What we want is the biaxial strain in the (11-20) plane at which BN (wurtzite) has an in-plane stress of −18.039 GPa, give or take 2.000 GPa. To find it, we run PET-OMAD-S calculations in UPET. Here the choice is fixed in advance: a run is possible at -1.6, -0.8, +0.8 and +1.6 % and at no other setting.

We start at +1.6 % and get 14.268 GPa. With the value too high, and given that more stretching needs more tensile stress, the next setting to try is −0.8 %. It gives −8.124 GPa. From a linear estimate based on the last two runs, the target should be near −1.86 %, so the next run is at −1.6 %, the nearest available, giving −16.726 GPa. That is within the tolerance, so we stop.